Which of 9 films that contain mercury has an ionisation energy of 5.861 eV, within 0.030 eV? The candidates were calculated one at a time with r2SCAN in the unnamed code to answer this. The following table gathers the mean nearest-neighbour distance of the candidates, taken from earlier calculations.

| candidate | crystal structure | film | mean nearest-neighbour distance (Å) |
|---|---|---|---|
| Zn3Hg2Se5(100) | Imm2 | 8.2 Å | 2.448 |
| ZnCd2Hg2S5(010) | Cm | 4.1 Å | 2.380 |
| HgSO4(100) | Pmn2_1 | 13.1 Å | 1.610 |
| Hg5Te2S3(11-20) | R3m | 6.6 Å | 2.565 |
| Hg2SeS(11-20) | P3m1 | 6.4 Å | 2.538 |
| Cd2Hg3Te3Se2(010) | Cm | 4.6 Å | 2.653 |
| Hg3TeS2(11-20) | P3m1 | 6.6 Å | 2.562 |
| ZnHg2SeS2(11-20) | P3m1 | 8.3 Å | 2.424 |
| Zn3Hg2SeS4(11-20) | R3m | 5.9 Å | 2.347 |

The choice of candidates was guided by a trend seen earlier for films that contain mercury: where the mean nearest-neighbour distance is larger, the ionisation energy is mostly lower.

1. Starting with Hg5Te2S3(11-20), the calculation yields 5.646 eV.
2. To raise the value, the search moves to a smaller mean nearest-neighbour distance and takes Zn3Hg2Se5(100) (2.448 Å), which gives 5.818 eV.
3. The two most recent results, joined by a straight line, point to a mean nearest-neighbour distance near 2.419 Å, and ZnHg2SeS2(11-20), with 2.424 Å the closest of those left, gives 5.861 eV.

This is the crystal that was sought, and the search ends here.